Among 9 crystals of space group P-4m2 that contain tungsten, we look for one whose elastic constant C13 is 130.8 GPa, give or take 2.0 GPa, using PBEsol in the unnamed code to calculate one candidate after another.

Each candidate's formation energy has been calculated before. The values are as follows.

| candidate | formation energy (eV/atom) |
|---|---|
| VWC2 | 0.29 |
| NbAl2W5 | −0.12 |
| TiAl2W5 | −0.13 |
| Pt2WMo5 | −0.12 |
| TaW7 | 0.06 |
| TaAl2W5 | −0.11 |
| Al2W5Mo | −0.10 |
| WGeC2 | 0.71 |
| Al2WMo5 | −0.22 |

Among crystals of space group P-4m2 that contain tungsten, a higher formation energy has mostly gone with a higher elastic constant C13 in earlier results, and the search uses this to pick candidates.

We begin with TiAl2W5. Its elastic constant C13 comes out as 127.0 GPa.

The value is below the target, so the next choice is Al2W5Mo, with a higher formation energy of −0.10 eV/atom, and it gives 135.7 GPa.

That is too high, so the next candidate should have a lower formation energy: NbAl2W5, at −0.12 eV/atom. It gives 131.2 GPa.

That matches the target of 130.8 GPa within the tolerance, so the search ends with this crystal.